**Finding the pressure that gives ZnCd2S3 (Imm2) a chosen lattice parameter b**

For ZnCd2S3 (Imm2), we search for the pressure that brings the lattice parameter b to 12.07 Å, accepting any result within 0.02 Å. All runs use PBE in the unnamed plane-wave code. Runs are available at 0, 1.5, 3 and 6 GPa and at no other settings.

Starting at 0 GPa, we get a result of 12.22 Å. The value obtained so far is too high. Since pressure usually shortens the lattice parameters, the next run uses 1.5 GPa, which gives 12.13 Å. Drawing a straight line through the last two points puts the target near 2.5 GPa. We run the closest available setting, 3 GPa, and obtain 12.04 Å. The target of 12.07 Å is bracketed by the results of the adjacent settings 1.5 GPa and 3 GPa, and neither result lies within the tolerance. This ends the search without a match. The best available is 3 GPa, with 12.04 Å, while a straight line between the two results gives about 2.5 GPa as the setting that would reach the target.